# Matching a target lattice parameter a in ZnNi (P4/mmm) through the share of Ni replaced by Fe

Using SevenNet-l3i5 in SevenNet 0.13.0, I searched for the share of Ni replaced by Fe at which ZnNi (P4/mmm) has a lattice parameter a of 2.6793 Å, within 0.0006 Å. The available runs are at 0, 6.25, 12.5 and 25 %, and computing at any other setting was not possible.

Starting at 6.25 %, the result is 2.6894 Å. To see which way to go from a value that is too high, a second run at 12.5 % is needed. It gives 2.6813 Å. Still short of the target after a step the right way, so the run goes on to 25 %. It gives 2.6797 Å. With that, the target is met within tolerance and no further runs are needed.